To see where the maximum zone-centre phonon frequency without LO shift of GaP (zinc blende) comes to 333 cm⁻¹ within 1 cm⁻¹, I varied the biaxial strain in the (001) plane and calculated each case with PBE in VASP. The settings available to me are -1.2, 0, +1.2 and +2.4 %, and nothing in between.

At 0 %, the first result was 344 cm⁻¹. The value was above the target. Since a single run doesn't show the direction, I made a second one at -1.2 %, which gave 350 cm⁻¹.

A linear estimate from the two latest runs gives about +2.2 %. The nearest available setting is +2.4 %, and there the result was 333 cm⁻¹. This is close enough to 333 cm⁻¹, and the search ended with that run.